## Finding the pressure that gives Si4SnC5 (I-4) a chosen lattice parameter c

This section looks for the pressure at which the lattice parameter c of Si4SnC5 (I-4) comes to 4.5121 Å (to within 0.0040 Å). The calculations use GFN1-xTB in tblite. Calculations can be run only at the following settings: 0, 3, 6 and 12 GPa.

Starting at 3 GPa, we obtain 4.5212 Å. So far the result is too high. Given that pressure usually shortens the lattice parameters, the setting on the side indicated is 6 GPa, and it yields 4.5001 Å. No available setting meets the tolerance. The neighbouring settings 3 GPa and 6 GPa give results on either side of 4.5121 Å, and the closest is 3 GPa, at 4.5212 Å. Interpolating linearly between them, the target would be reached at roughly 4.3 GPa.